A crystal with a band gap of 0.80 eV within 0.07 eV is sought among 12 crystals of three elements. The calculations, performed one candidate at a time, employ PBEsol+D3 in SIESTA.

Previously calculated values of the formation energy are available for all candidates and are reported in the table that follows.

\begin{tabular}{lr}
\hline
candidate & formation energy (eV/atom) \\
\hline
Al4As3P (P-43m) & -0.47 \\
Cd5Se2S3 (R3m) & -0.63 \\
Mg6SiSn2 (Immm) & -0.18 \\
Cd2SeS (P3m1) & -0.61 \\
In3Se2S (Cm) & -0.56 \\
AlAuO2 (P6\_3/mmc) & -2.01 \\
LiNO2 (Imm2) & -1.15 \\
Al6PN5 (Cm) & -1.37 \\
Rb4Cl3F (Pm-3m) & -2.38 \\
ZnPbI4 (P3m1) & -0.95 \\
Al3SbAs2 (I-4m2) & -0.31 \\
Hg5TeSe4 (I-4m2) & -0.17 \\
\hline
\end{tabular}

Earlier results for crystals of three elements show that those with a higher formation energy mostly have a smaller band gap. This tendency guides the choice of candidates.

For the first candidate, LiNO2, the calculation yields 1.85 eV.

This result is too high, so a crystal with a higher formation energy is chosen next: In3Se2S, with a formation energy of −0.56 eV/atom. It gives 0.37 eV.

Drawing a straight line through the last two points, the target corresponds to a formation energy near −0.73 eV/atom. Of those left, Cd5Se2S3 is closest at −0.63 eV/atom, and its result is 0.78 eV.

Accordingly, this is the crystal in question, and the search ends here.